For TiAs (rock salt), the mean nearest-neighbour distance should reach 2.52 Å, give or take 0.01 Å. The setting varied is the biaxial strain in the (001) plane, and each run uses PET-OMat-S in UPET. Runs are available only at the following settings: -4.5, -3, -1.5 and 0 %.

The first calculation is done at -1.5 % and comes out at 2.56 Å.

So far the result is too high. It is known that stretching a crystal usually moves its atoms apart, which points the search toward -4.5 %. That run gives 2.48 Å.

The last two runs, joined by a straight line, give an estimate of about -3.0 %. The next run therefore goes to -3 %, the nearest available setting, giving 2.52 Å.

That is within the tolerance of the target, so the search ends after three runs in total.